At which strain along [1-100] under uniaxial stress does the Fermi velocity of TaS2 (CdI2 type) reach 5.588 ×10⁵ m/s, to within 0.010 ×10⁵ m/s? Calculations with LDA in Elk answer the question. All geometries had first been relaxed with PBE+D3(BJ), a different method from the one used here. The available runs cover -1, -0.5, 0, +0.5 and +1 % and nothing in between.

We start at 0 % and obtain 5.537 ×10⁵ m/s. The value is below the target. One point gives no direction, so we try +1 % next and get 5.414 ×10⁵ m/s. The last two results, joined by a straight line, suggest about -0.41 %. At -0.5 %, the nearest setting on offer, the value is 5.594 ×10⁵ m/s. This result falls inside the tolerance, and the search stops here.

For reference, the runs appear below in the sequence in which they were made.

```
strain (%),mean Fermi velocity (×10⁵ m/s)
0,5.537
1,5.414
-0.5,5.594
```